**Adjustment of share of Ir replaced by Rh to a target Young's modulus in Ir (fcc)**

We determine the share of Ir replaced by Rh for which the Young's modulus of Ir (fcc) comes to 565 GPa, within 8 GPa, by a sequence of calculations with PBEsol in Quantum ESPRESSO. At settings other than 0, 25, 50, 75 and 100 %, no runs could be done.

The calculation at 100 % serves as a starting point and gives 449 GPa. The value from the first run is too low, and that run used the extreme setting. Accordingly, the search continues on the one remaining side with 75 %, which gives 481 GPa. A straight line through the last two runs reaches the target at about 9 %. The nearest available setting is 0 %, which gives 606 GPa. By a linear estimate based on the last two runs, the target lies at about 25 %. The next run is therefore at 25 %, with the result 561 GPa. This result is close enough to the target of 565 GPa, so the search stops here, after four runs in total.